**Lattice parameter a of TiAu (CsCl type) as a function of pressure**

At which pressure does TiAu (CsCl type) attain a lattice parameter a of 3.2609 Å, to within 0.0020 Å? This was determined from r2SCAN calculations performed with GPAW. Calculations are available only at the following settings: 0, 2.5, 5 and 7.5 GPa.

We began at 7.5 GPa, which yields 3.2129 Å.

It is known that pressure usually shortens the lattice parameters. As the value so far was too low, the search moved to 5 GPa, where the result was 3.2279 Å.

A straight line through the last two runs reaches the target at about -0.5 GPa. The nearest available setting, 0 GPa, gives 3.2617 Å.

With the target of 3.2609 Å reproduced within the tolerance, the search is complete.